We search 12 films with (0001) faces for an electron affinity of 2.7 eV within 0.1 eV, running PBEsol in the unnamed code for one candidate after another.

The table lists the band gap of each candidate, taken from earlier calculations.

```
candidate        crystal structure                     film  band gap (eV)
Si3N4(0001)                 P6_3/m                    5.8 Å          2.335
InCu3O2(0001)                 R-3m                   13.0 Å          0.259
MgNiO3(0001)                   R-3                    4.5 Å          1.302
Mg3P2(0001)                  P-3m1                   13.0 Å          1.704
Si7Se2O12(0001)                  –  13 Å, Se at the surface          2.423
Sc2O3(0001)                  P-3m1                   11.1 Å          3.872
SiGe(0001)                    R-3m         19.2 Å, H-capped          0.703
LiNbO3(0001)                   R-3                   18.9 Å          3.986
BaMo3Te3(0001)              P6_3/m                    4.6 Å          0.768
Gd2SeO2(0001)                    –  12 Å, Se at the surface          0.732
TiZnO3(0001)                   R-3                   18.4 Å          3.127
MgTiO3(0001)                   R-3                    4.6 Å          3.502
```

Previous results for films with (0001) faces show band gap and electron affinity moving in opposite directions in most cases, with a larger band gap usually paired with a smaller electron affinity. This guides the selection.

1. We start with BaMo3Te3(0001). Its electron affinity comes out as 3.9 eV.
2. Since the value is too high, we choose Si3N4(0001), whose band gap is larger at 2.335 eV. The result is 3.9 eV.
3. The result is above the target. We move to a larger band gap and try Sc2O3(0001) (3.872 eV), which gives 3.1 eV.
4. That is too high, so a crystal with a larger band gap comes next: LiNbO3(0001), with a band gap of 3.986 eV. It gives 2.8 eV.

It is the crystal that was looked for, found after four runs.